**Selecting among crystals of space group P4/mmm by density**

Among 11 crystals of space group P4/mmm, the task is to find one with a density of 4.400 g/cm³, within 0.200 g/cm³. The density is calculated with r2SCAN in VASP, one candidate at a time.

The known mean atomic mass of all candidates is listed below.

```
candidate	mean atomic mass (u)
Al3Mo	44.2
ReMo3	118.5
BaTa2PbO6	80.2
CsCdI2Br	115.8
BaCaHf2O6	63.0
CaMgHf2P4	68.2
ScP2S4Br	39.4
Al6CoNi4Pt	54.2
HfNbCN	74.4
SiGePb4	154.9
LaSc2AlO6	35.2
```

The selection is guided by a trend seen in earlier results for crystals of space group P4/mmm: a higher mean atomic mass mostly comes with a higher density.

1. A first calculation for CsCdI2Br gives a density of 4.827 g/cm³.
2. The result is above the target. We therefore move to a crystal with a lower mean atomic mass, namely HfNbCN (74.4 u), which gives 10.751 g/cm³.
3. For HfNbCN, the value moved away from the target rather than toward it. The mean atomic mass is therefore not all that counts, and the search goes on. Since the value is too high, the next choice is LaSc2AlO6, with a lower mean atomic mass of 35.2 u. The result is 4.503 g/cm³.

With this result, the search for a crystal near 4.400 g/cm³ is complete.